### Screening films with (10-11) faces by density of states near the Fermi level

We search 14 films with (10-11) faces for a density of states near the Fermi level of 0.51 states/eV per atom. The tolerance is 0.05 states/eV per atom. Candidates are calculated one at a time with r2SCAN in the unnamed plane-wave code. Previous calculations already give one property for each candidate. That property is the mean nearest-neighbour distance. The table shows it.

```
candidate          crystal structure                     film  mean nearest-neighbour distance (Å)
Zr3O2(10-11)                       –  12 Å, Zr at the surface                               2.1908
Cu3Ge(10-11)                P6_3/mmc                   12.2 Å                               2.4886
Ta6Nb(10-11)                     R-3                    8.2 Å                               2.7226
Ag3Au2(10-11)                   R-3m                    9.9 Å                               2.8309
Ba2Sr7(10-11)                  P-3m1                   10.5 Å                               4.1048
NbB2(10-11)                   P6/mmm                   12.5 Å                               1.9720
AlGa8Ni6(10-11)                  R-3                   11.1 Å                               2.3783
Ag(10-11)                   P6_3/mmc                    9.0 Å                               2.8518
Ag2Pd7(10-11)                  P-31m                   10.6 Å                               2.7141
ZrB2(10-11)                   P6/mmm                   12.9 Å                               2.0316
VB2(10-11)                    P6/mmm                    3.9 Å                               1.8480
Zr13Hf2O10(10-11)                  –  12 Å, Hf at the surface                               2.1842
Zr13Sn2O10(10-11)                  –  12 Å, Sn at the surface                               2.1794
TiB2(10-11)                   P6/mmm                    8.1 Å                               1.9173
```

Earlier results for films with (10-11) faces show a trend. Those with a larger mean nearest-neighbour distance mostly have a higher density of states near the Fermi level. We use this to guide the choice. We calculate TiB2(10-11) first. Its density of states near the Fermi level is 0.22 states/eV per atom. Below the target, so we move to a larger mean nearest-neighbour distance. Zr3O2(10-11) (2.1908 Å) yields 0.49 states/eV per atom. This is the crystal we were looking for. Its result matches the target, 0.51 states/eV per atom.